Target change in volume per atom: a search through antimony-doped crystals

Among 15 antimony-doped crystals, one with a change in volume per atom of 1.62 % is sought. The tolerance is 0.20 %. Calculations use r2SCAN in VASP and cover one candidate per run. Input data: the distance to the site's neighbours of each candidate, from earlier calculations.

```
candidate,crystal structure,defect,mean distance to neighbours (Å)
Hf3N4,I-43d,"Sb-doped, cell of 28 atoms",2.39
YHSe,P-6m2,"Sb-doped, cell of 24 atoms",3.02
Mg2Hg2SeS3,Fmm2,"Sb-doped, cell of 32 atoms",2.74
Ti2NbMoN4,P-3m1,"Sb-doped, cell of 32 atoms",2.36
Si4Ge3Sn,Cm,"Sb-doped, cell of 32 atoms",2.61
YPtBi,half-Heusler,"Sb-doped, cell of 24 atoms",2.84
ZrHfGe2O8,I-4,"Sb-doped, cell of 24 atoms",2.00
Si5Ge6Sn,Pm,"Sb-doped, cell of 24 atoms",2.61
SiGe2Pb,Pmm2,"Sb-doped, cell of 32 atoms",2.65
InAuTe2,R3m,"Sb-doped, cell of 28 atoms",2.64
GeBi2O5,Cmc2_1,"Sb-doped, cell of 32 atoms",1.98
SiGe,P3m1,"Sb-doped, cell of 24 atoms",2.60
Hf5Si3,P6_3/mcm,"Sb-doped, cell of 32 atoms",2.96
SrSiO3,cubic perovskite,"Sb-doped, cell of 40 atoms",2.03
LiHS,Pmc2_1,"Sb-doped, cell of 24 atoms",1.71
```

Guide for the search: earlier results for antimony-doped crystals. In these, the change in volume per atom is mostly smaller where the distance to the site's neighbours is larger.

The search starts with Sb-doped ZrHfGe2O8. The calculated change in volume per atom is 3.80 %. The last result is too high. A crystal with a larger distance to the site's neighbours is next. This is Sb-doped Hf3N4, with a distance to the site's neighbours of 2.39 Å. It gives 1.74 %. This crystal matches the target of 1.62 %. The search is complete after two runs.